The task is to find the biaxial strain in the (001) plane at which the in-plane stress of Cu2ZnSnSe4 (I-42m) reaches -0.60 GPa, within 0.10 GPa. This is answered by calculations with PBEsol in GPAW 26.7.0. Calculations can be carried out only at the following settings: -1.6, -0.8, +0.8 and +1.6 %.

The search begins at +0.8 %, where the result is 0.53 GPa. With the value too high, the choice of the next setting follows from physics: more stretching needs more tensile stress. The run at -1.6 % gives -1.19 GPa. Drawing a straight line through the last two points puts the target near -0.78 %. The next run is therefore made at -0.8 %, the nearest available setting, and gives -0.58 GPa. The target is thus met within the tolerance, and the search concludes after three runs.